The mean nearest-neighbour distance of RuB2 (Pmmn) was to be brought to 1.898 Å, within 0.003 Å, by choice of the thickness of a film with (100) faces. The runs used PBEsol in the unnamed code. Only the settings 5.7, 10, 14.3 and 18.5 Å were available for the runs.

A first run at 14.3 Å gave 1.903 Å. Too high so far. One run alone could not show the direction, and a second was made at 10 Å, with 1.896 Å. That met the target of 1.898 Å within the tolerance, so the search stopped.